This example asks at which pressure the lattice parameter b of MoB (Cmcm) equals 8.35 Å, to within 0.01 Å. We answer it by calculations in UPET with PET-OMAD-S. Calculations are available only at the following settings: 0, 2.5, 5 and 10 GPa.

Our starting point is 0 GPa, which gives 8.45 Å. The value so far is too high. Since pressure usually shortens the lattice parameters, the next setting should lie on the side this indicates, so we try 5 GPa. It gives 8.40 Å. From a straight line through the two most recent results, the target lies at about 10.0 GPa. So the next run is at 10 GPa, the nearest available setting. It gives 8.36 Å. This is within the tolerance of the target, so the search ends here.